The aim was to find the biaxial strain in the (001) plane at which the mean nearest-neighbour distance of Fe5Co3NiPt (Amm2) came to 2.4682 Å, within 0.0008 Å. The runs used PBEsol in VASP 6.6.1. Only a fixed set of settings was available for the simulations: -2, -1, 0, +1 and +2 %.

The initial run was made at 0 % and gave 2.4664 Å. Since the result fell short and a single run said nothing about the direction, −2 % was tried next. It gave 2.4702 Å.

Drawing a straight line through the two latest results suggested about −0.9 %. The nearest setting, −1 %, gave 2.4683 Å. That settled it. The result lay within the tolerance, and three runs had been enough.